Using ABINIT at the PBE level, we calculate the band gap of 11 crystals of four elements one at a time until a value of 0.838 eV, within 0.080 eV, is found. The candidates and their known values of the mean atomic mass are given in the following table.

| candidate | mean atomic mass (u) |
|---|---|
| Al2In2SbAs3 (Fmm2) | 79 |
| SrLi2Ta2S7 (I4/mmm) | 57 |
| Ca2Li2SbAs (P4mm) | 48 |
| AlGaPN (Pmc2_1) | 35 |
| TiTaAlO6 (P4_2nm) | 39 |
| AlCuSi2N4 (I-4) | 25 |
| BaTi2PbO6 (Fm-3m) | 54 |
| Mg2Se3C2O3 (C2) | 36 |
| MgZnPbN2 (P2/c) | 65 |
| GaInSb2N4 (R3m) | 61 |
| Mg2Cd6Se5S3 (Cm) | 76 |

Among crystals of four elements, previous calculations show that a higher mean atomic mass generally accompanies a smaller band gap. The selection is informed by this correlation. The search starts with Al2In2SbAs3, yielding 0.274 eV. With the value too low, a lower mean atomic mass is sought, and MgZnPbN2 (65 u) is selected. It returns 0.000 eV. Contrary to expectation, MgZnPbN2 takes the result further from the target. The mean atomic mass is thus not all that matters, and the search proceeds. Since the result lies below the target, the next candidate should have a lower mean atomic mass. The choice is Ca2Li2SbAs (48 u), giving 0.802 eV. Agreement with 0.838 eV is achieved within the tolerance, identifying this crystal as the one sought.